Biaxial strain in the (0001) plane as a handle on the maximum zone-centre phonon frequency without LO shift of MgTe (wurtzite)

The goal is a maximum zone-centre phonon frequency without LO shift of 278.4 cm⁻¹, within 1.0 cm⁻¹, for MgTe (wurtzite). The setting to adjust is the biaxial strain in the (0001) plane, and each run uses PBEsol in VASP. You may choose from -4.5, -3, -1.5 and 0 %, and no other settings are possible.

The first run, at 0 %, gives 261.1 cm⁻¹. Since the starting setting was an extreme one and its result came out too low, the search can only move in one direction. Trying -1.5 % gives 269.7 cm⁻¹. Next, a linear estimate from the last two runs gives about -3.0 %, so the run is made at -3 %. It gives 278.5 cm⁻¹. This meets the target: at -3 % the value is 278.5 cm⁻¹, close enough to 278.4 cm⁻¹, after three runs in total.